**Target mean nearest-neighbour distance of SrCaTiSnO6 (Pmmm) and the pressure that yields it**

For SrCaTiSnO6 (Pmmm), we vary the pressure until the mean nearest-neighbour distance matches 2.1101 Å within 0.0020 Å. All runs use rigid-ion Morse in LAMMPS 22 Jul 2025. The available settings are limited to 0, 2.5, 5, 7.5 and 10 GPa.

A first run at 7.5 GPa gives a value of 2.0902 Å. We know that pressure usually brings the atoms closer together. As the present value is too low, the search continues with 2.5 GPa and obtains 2.1090 Å. This satisfies the tolerance, and the search concludes.